Finding the biaxial strain in the (001) plane that gives ZrHf3O8 (C2/m) a chosen volume per atom

At which biaxial strain in the (001) plane does the volume per atom of ZrHf3O8 (C2/m) come to 11.96 Å³, within 0.01 Å³? Calculations with LDA in Quantum ESPRESSO 7.5 answer this. Runs are available only at the following settings: -3, -2, -1 and 0 %.

Starting at 0 %, the calculation gives 12.25 Å³. The value so far is too high. Since stretching a crystal usually gives it more volume, the next setting to try is -2 %, and it gives 12.06 Å³. A straight line through the last two runs reaches the target at about -3.1 %. The nearest available setting is -3 %, which gives 11.96 Å³. The result lies within the tolerance, and the search is finished.